The aim is to find the share of In replaced by Al at which the volume per atom of GaIn2Te3 (C2/m) reaches 27.9 Å³, within 0.2 Å³. Calculations with r2SCAN in VASP answer this. The set of possible settings was limited to 0, 25, 50, 75 and 100 %.

The starting point is 50 %. It gives 27.2 Å³.

The target is higher than this. A second point at 100 % is taken to find the direction. It returns 25.4 Å³.

A linear estimate from the last two points puts the target near 31 %. We run at 25 %, the closest setting available. The result is 28.0 Å³.

The tolerance is met, and the search stops after three runs.

The following table repeats each run from the text above in sequence.

```
share replaced (%),volume per atom (Å³)
50,27.2
100,25.4
25,28.0
```